## Screening crystals of space group P3m1 that contain carbon for a target formation energy

This search aimed to find, among 10 crystals of space group P3m1 that contain carbon, one whose formation energy came within 0.020 eV/atom of 0.084 eV/atom. Each candidate was calculated in turn with PET-OMat-S+D3(BJ) using UPET 0.3.1.

Values of the volume per atom for all candidates came from earlier calculations and are shown below.

| candidate | volume per atom (Å³) |
|---|---|
| Si7SnC8 | 10.931 |
| GeSiC2 | 11.078 |
| SiC | 10.268 |
| SiPbC2 | 14.077 |
| HfSiC2 | 12.974 |
| Si3SnC4 | 11.635 |
| TiSiC2 | 11.568 |
| Si3GeC4 | 10.666 |
| SiSnC2 | 13.101 |
| Si3PbC4 | 12.045 |

The choice was guided by earlier results for crystals of space group P3m1 that contain carbon, in which a larger volume per atom mostly went with a higher formation energy.

Starting with SiC, the formation energy was found to be −0.311 eV/atom. The result was too low. A candidate with a larger volume per atom was therefore chosen, Si3SnC4 at 11.635 Å³, and it gave 0.079 eV/atom. This crystal met the target within the tolerance, which concluded the search after two runs.